This search looks for the biaxial strain in its plane at which the band gap of WSeS (single layer) hits 1.77 eV to within 0.02 eV, using PBE as implemented in GPAW. Only -1, 0, +1 and +2 % are available as settings for a run.

We start at 0 % and get 1.70 eV. That is too low, and a single run does not tell us which way to go, so we make a second run at +1 %. It gives 1.52 eV. Going the other way this time, we run at −1 % and obtain 1.76 eV. That is close enough to 1.77 eV to count, so the search ends after three runs.